**Which of the crystals that contain zirconium reaches a wanted volume per atom**

The question is which of 12 crystals that contain zirconium reaches a volume per atom of 16.858 Å³, within 0.300 Å³. I compute the candidates one by one with PET-MAD-S 1.6 in UPET.

For all candidates, the mean atomic mass is known in advance:

```
candidate            mean atomic mass (u)
ZrCuHg2 (F-43m)                       139
ZrTi2NbN4 (Cmmm)                       42
La2Zr2O7 (Fd-3m)                       52
ZrTi3 (P6_3/mmc)                       59
ZrTi2NbN4 (P2/m)                       42
ZrO (P-62m)                            54
ZrSi2 (Fddd)                           49
ZrTaNb4N6 (Cm)                         61
ZrHf2VSi4 (Pmm2)                       76
Ca2ZrHfTe6 (P2_1/c)                   112
ZrNbC2 (R-3m)                          52
Zr4HfV2N7 (Cm)                         53
```

For crystals that contain zirconium, a higher mean atomic mass has mostly gone with a larger volume per atom in earlier results, and this guided my choice.

For ZrNbC2, the first candidate, I get 12.044 Å³. The last result falls short, so I turn to ZrHf2VSi4, whose mean atomic mass of 76 u is higher. This gives 16.706 Å³. With this result, the search is complete. This is the crystal I was after.